Minimum direct gap of Cs4HfTiCl12 (R-3m) as a function of pressure

Goal: find the pressure at which Cs4HfTiCl12 (R-3m) has a minimum direct gap of 2.444 eV, within 0.006 eV. We use RPBE calculations in ABINIT. The structures used here come from an earlier relaxation with PBEsol. The data set covers 0, 2, 4 and 8 GPa and no other settings.

The search begins at 0 GPa, with a result of 2.478 eV. The first run used a setting at one end of the range. Its result was too high. Only settings on one side are left. The next run uses 4 GPa and gives 2.417 eV.

By a straight line through the last two points, the target lies at about 2.2 GPa. Nearest setting: 2 GPa. Result: 2.442 eV. That is within the tolerance. In total the search took three runs.